At which biaxial strain in the (001) plane does the in-plane stress of VPtSiGe (Pm) come to −7.41 GPa? The tolerance is 0.60 GPa. Runs are done with rev-vdW-DF2 in CP2K. The available settings are -3, -1.5, +1.5 and +3 %. No others can be run.

First setting +3 %. The value comes out as 5.23 GPa.

The value so far is too high. It is known that more stretching needs more tensile stress. So the next setting is −1.5 %. It gives −3.36 GPa.

The last two points on a straight line give about −3.6 % for the target. The run goes to −3 %, the nearest option, and gives −7.07 GPa.

This lies within the tolerance. The search ends.